Using PBE in SIESTA, we searched for the biaxial strain in the (010) plane giving a band gap of 1.714 eV for Al2GaInN4 (Pm), to within 0.040 eV. The geometries used here came from an earlier relaxation with PBEsol. Runs were possible only at -2.4, -1.2, 0, +1.2 and +2.4 %.

We started at -2.4 %, which gave 2.092 eV.

With the first run at one end of the range and its value too high, the remaining settings all lay on one side. We ran 0 % next and obtained 1.799 eV.

A straight line through the last two runs reached the target at about +0.7 %. The nearest available setting was +1.2 %, which gave 1.607 eV.

The target of 1.714 eV fell between the results of two adjacent settings, 0 % and +1.2 %. Neither was within the tolerance, so the search found no setting. The closest result, 1.799 eV, came from 0 %. A linear estimate placed the target near +0.5 %.